Question: at which biaxial strain in the (001) plane does the density of CuAg2C3S3N3 (Cm) come to 2.804 g/cm³, within 0.008 g/cm³? I answer it with HSE06 calculations in the unnamed code. My choice is limited to 0, +1.2, +2.4 and +3.6 %.

I start at 0 %. It gives 2.914 g/cm³.

So far the result is too high. I know that stretching a crystal usually lowers its density. That points to +1.2 %, and there I got 2.858 g/cm³.

A straight line through the last two runs reaches the target at about +2.4 %. The nearest setting available is +2.4 %, which gives 2.803 g/cm³.

This result is within the tolerance, so no further runs are needed.